The minimum direct gap of crystals of space group R-3m and a search for a target value

The question here is which of 9 crystals of space group R-3m has a minimum direct gap of 1.445 eV, within 0.200 eV. The minimum direct gap is calculated one candidate at a time with TASK in GPAW 26.7.0. For the relaxation of the crystal structures, PBE was used, a different method from the one behind these values.

For every candidate, the mean atomic mass is already available, as shown below.

| candidate | mean atomic mass (u) |
|---|---|
| Li2BrCl | 32.31 |
| CsLuS2 | 93.00 |
| KLuS2 | 69.55 |
| MgCdS2 | 50.21 |
| Pb2SeS | 131.36 |
| SrCN2 | 31.91 |
| Rb3Au3Sb2 | 136.35 |
| NaLuS2 | 65.52 |
| MgCN2 | 16.08 |

Earlier results for crystals of space group R-3m show that those with a higher mean atomic mass mostly have a lower value of the minimum direct gap. This was used to guide the choice of candidates.

MgCN2 is calculated first, with a result of 6.351 eV. Since the result is above the target, a crystal with a higher mean atomic mass is chosen next. This is Pb2SeS, whose mean atomic mass is 131.36 u, and it gives 1.464 eV. This matches the target of 1.445 eV within the tolerance, so the search among the crystals ends here.